### CuBiO2 (P3m1): adjusting pressure to reach a set volume per atom

Runs with PBE in VASP 6.6.1 search for the pressure that brings the volume per atom of CuBiO2 (P3m1) to 14.1 Å³, within 0.1 Å³. At 0, 4, 8 and 16 GPa a run is possible, and at no other setting.

Run one: 0 GPa, giving 16.7 Å³. Because pressure lowers the volume per atom, a value that is too high calls for a move toward 4 GPa. There the result is 15.9 Å³. From the last two runs, a linear estimate gives roughly 13.0 GPa. 16 GPa is the nearest setting on offer, and it yields 14.1 Å³. Here the search ends, since the result is within the tolerance.